Using r2SCAN in VASP 6.6.1, we calculate the effective electron mass of 13 crystals that contain tin one at a time until one lies within 0.02 mₑ of 0.21 mₑ.

Known values of the band gap from earlier calculations are given for all candidates in the table below.

```
candidate    structure  band gap (eV)
Sr3Hf2SnO9      P4/mmm            3.8
K2SnBr6         P2_1/c            2.2
NaLiSn4Cl10       I422            3.1
SnPbBr2F2         P4mm            2.4
Cs2SnBr5Cl        I4mm            1.9
ZrHfSiSnO8        Pmm2            4.2
TaAlSn2O6        Fm-3m            2.2
CaSn2PbO6        I-42m            2.3
Sc2Sn2O7          C2/m            3.5
Sn3N4           P6_3/m            0.5
Sr3HfSnO7         I4mm            3.8
CsLaSn2O6       P4/mmm            1.7
GeSnO4              Pc            3.2
```

Among crystals that contain tin, a larger band gap has mostly gone with a larger effective electron mass in earlier results. The search uses this to choose candidates.

The first candidate is Sc2Sn2O7. Its effective electron mass comes out as 0.49 mₑ. We need a lower value and therefore a smaller band gap. The next candidate, CsLaSn2O6 (1.7 eV), yields 0.21 mₑ. This crystal meets the target of 0.21 mₑ, and the search stops here.